Crystals of four elements: looking for a chosen effective hole mass

Using r2SCAN in VASP, we go through 10 crystals of four elements one by one, looking for an effective hole mass of 0.211 mₑ within 0.030 mₑ.

Earlier calculations give the band gap of each candidate, listed below.

```
candidate            band gap (eV)
AlIn4As4P (Imm2)             0.571
MgZnCd2Te4 (Cm)              1.621
Mg3Zn3Cd2Te8 (Cmm2)          1.971
Ag6SbPTe6 (R3m)              0.574
LaScAl2O6 (Imm2)             4.162
Ba2YScSe5 (Cmc2_1)           1.912
LaScAl2O6 (R32)              4.185
ZnInPTe (R3m)                0.900
Zn2Ge2As3P (C2)              0.891
AlGaInN3 (P6_3mc)            1.320
```

Past results for crystals of four elements point the way: a larger band gap has mostly come with a larger effective hole mass, and the choice follows from that.

Our first calculation is for Zn2Ge2As3P and gives 0.136 mₑ.

That is too low, so a crystal with a larger band gap is next: AlGaInN3, whose band gap is 1.320 eV. It gives 0.530 mₑ.

A straight line through the last two results puts the target at a band gap of about 0.973 eV. Of the candidates left, ZnInPTe comes nearest (0.900 eV), and it gives 0.194 mₑ.

This crystal meets the requirement, which finishes the search after three runs.